The question is which pressure gives Al3As2P (P3m1) a band gap of 1.678 eV, to within 0.004 eV, and it is answered by r2SCAN+D3(BJ) calculations in GPAW. Calculations are available only at 0, 1, 2, 3 and 4 GPa, so the answer has to be chosen from among these settings.

The first run, at 0 GPa, gives 1.723 eV. We started at one end of the available settings, and the value there is too high. Only the settings on the opposite side can help, so the next run uses 1 GPa and yields 1.701 eV. A straight line through the last two runs reaches the target at about 2.0 GPa. The nearest available setting is 2 GPa, which gives 1.680 eV. Since this lies within the tolerance of the target value, we stop here, having made three runs in total.